Among 10 films with (010) faces, I look for one with an electron affinity of 3.08 eV, allowing 0.07 eV either way. Each candidate is calculated separately with r2SCAN in the unnamed code. The crystal structures used here had already been relaxed with PBEsol. From earlier calculations I already know the band gap of each candidate:

```json
[
  {"candidate": "Al3SbAsP(010)", "crystal structure": "Cm", "film": "8.2 Å", "band gap (eV)": 1.331},
  {"candidate": "Ga2In2BiP3(010)", "crystal structure": "Cm", "film": "10.2 Å", "band gap (eV)": 0.906},
  {"candidate": "GeSn4Te2S3(010)", "crystal structure": "R3m", "film": "4.2 Å", "band gap (eV)": 1.327},
  {"candidate": "Al3InAs4(010)", "crystal structure": "Cm", "film": "6.1 Å", "band gap (eV)": 1.224},
  {"candidate": "SrCaCd4Sb4(010)", "crystal structure": "C2/m", "film": "7.0 Å", "band gap (eV)": 0.731},
  {"candidate": "GaInAsP(010)", "crystal structure": "Cm", "film": "10.2 Å", "band gap (eV)": 1.169},
  {"candidate": "Ba2LaTaO6(010)", "crystal structure": "C2/m", "film": "9.1 Å", "band gap (eV)": 2.603},
  {"candidate": "Na2MnCl4(010)", "crystal structure": "Pbam", "film": "17.6 Å", "band gap (eV)": 3.101},
  {"candidate": "Na2PbO2(010)", "crystal structure": "P2_12_12_1", "film": "13.5 Å", "band gap (eV)": 2.516},
  {"candidate": "Zn5TeSe2S2(010)", "crystal structure": "Imm2", "film": "8.0 Å", "band gap (eV)": 2.016}
]
```

Earlier results on films with (010) faces link a larger band gap to a smaller electron affinity in most cases, and I rely on that when picking candidates.

For GeSn4Te2S3(010), the first crystal I calculate, the result is 3.63 eV. The result lies above the target. Next I take Zn5TeSe2S2(010), with a larger band gap of 2.016 eV, and obtain 3.42 eV. Too high, so the next candidate should have a larger band gap. I pick Na2PbO2(010), with 2.516 eV, which gives 1.62 eV. My three runs did not turn up the crystal I was after. Judging by the results and by the rule that steered the search, its band gap ought to lie between 2.016 eV and 2.516 eV. I have no untried candidate there, so I stop. The best I found was Zn5TeSe2S2(010), at 3.42 eV.